**Al2In3AsN4 (R3m): share of N replaced by P required for a target lattice parameter c**

At which share of N replaced by P does the lattice parameter c of Al2In3AsN4 (R3m) come to 15.618 Å, within 0.100 Å? This is determined with PBEsol in VASP. Runs exist for 0, 50, 87.5 and 100 % and for no other setting.

We start at 87.5 %, which gives 16.524 Å.

This is too high, and one run does not show which way to go, so a second run is made at 100 %. It gives 16.770 Å.

A linear estimate from the last two runs puts the target at about 41 %. The nearest setting available is 50 %, which gives 15.634 Å.

The result matches the target of 15.618 Å within tolerance, and no further runs are needed.